Goal: a shear modulus of 41.79 GPa, within 4.00 GPa. Candidates: 12 crystals that contain nitrogen. Method: MACE-MPA-0 in MACE, one candidate per run.

Each candidate's formation energy has been calculated before. The values are listed below.

```
candidate	structure	formation energy (eV/atom)
Ti4AlN5	R-3m	-1.633
Zr2TiNbN4	Pmmm	-1.527
TaNbN2	Amm2	-1.092
HfW2N3	I4/mmm	-0.659
Nb4CN3	Fmm2	-0.826
Ti2NbN3	I4/mmm	-1.508
TiCrMoN3	P3m1	-0.822
Al2In2Sb2PN	P3m1	-0.121
NbVN2	Imm2	-0.920
Hf2Ti3CrN6	P-6	-1.216
Ga5P3N2	Imm2	-0.296
Hf5GeN8	Pm	-1.332
```

Among crystals that contain nitrogen, earlier results link formation energy and shear modulus: those with a higher formation energy mostly have a lower shear modulus. This helps us pick. First candidate: NbVN2. Result: 124.28 GPa. The result is above the target. Next: a crystal with a higher formation energy, namely Al2In2Sb2PN (-0.121 eV/atom). Result: 21.22 GPa. A straight line through the last two results puts the target at a formation energy of about -0.280 eV/atom. Of the remaining candidates, Ga5P3N2 comes nearest (-0.296 eV/atom). It gives 42.44 GPa. So the search ends with this crystal, close enough to 41.79 GPa.